## Which biaxial strain in the (0001) plane gives the wanted volume per atom for Sb (R-3m)

I want the biaxial strain in the (0001) plane at which the volume per atom of Sb (R-3m) reaches 32.872 Å³, within 0.030 Å³. I calculate it with MACE-MPA-0 in MACE. I can only run the calculation at -1, 0, +1 and +2 %.

The first run, at +1 %, gives 32.609 Å³. Current result: too low. Because stretching a crystal usually gives it more volume, the next setting is +2 %. It gives 32.853 Å³. This is close enough to 32.872 Å³. The search ends after two runs.